### Target minimum direct gap for AlGaCd3SnO8 (Cm): scan of biaxial strain in the (010) plane

At which biaxial strain in the (010) plane does the minimum direct gap of AlGaCd3SnO8 (Cm) reach 0.96 eV within 0.01 eV? Determined by calculations with SCAN in VASP 6.6.1. Geometries come from a relaxation with PBE. Calculations can be run at -2, -1, 0, +1 and +2 % and at no other settings.

At 0 %: 1.04 eV. The result is too high, but a single run does not give the direction. At +1 %: 0.96 eV. The search is complete after two runs, as this result lies within tolerance.